The goal is a lattice parameter b of 4.34 Å for CaMgMn2Bi4 (Pmm2), within 0.01 Å. We vary the pressure and calculate each setting with PBEsol in VASP. The workflow accepts only 0, 2, 4 and 6 GPa as settings, so the answer has to come from this list.

We begin with 0 GPa, which gives 4.44 Å. So far the result is too high. We know that pressure usually shortens the lattice parameters, so the next run uses 4 GPa and gives 4.38 Å. The linear estimate from the last two runs points to about 6.7 GPa, so we run the nearest setting, 6 GPa, and get 4.34 Å. The result falls within the tolerance, and we stop after three runs.